For In2TeS (R-3m), we search for the pressure that gives a mean nearest-neighbour distance of 2.872 Å within 0.003 Å, calculating each setting with PET-OMAD-S in UPET 0.3.1. Keep in mind that calculations are available only at 0, 1, 2 and 4 GPa, so the answer has to be one of these settings.

We start at 4 GPa and obtain 2.828 Å. So far the result is too low. Recall that pressure usually brings the atoms closer together. Following that, we try 1 GPa next and obtain 2.873 Å.

The result lies within the tolerance, and we are done. Interpolated between the runs we made, the setting for exactly 2.872 Å is about 1.07 GPa.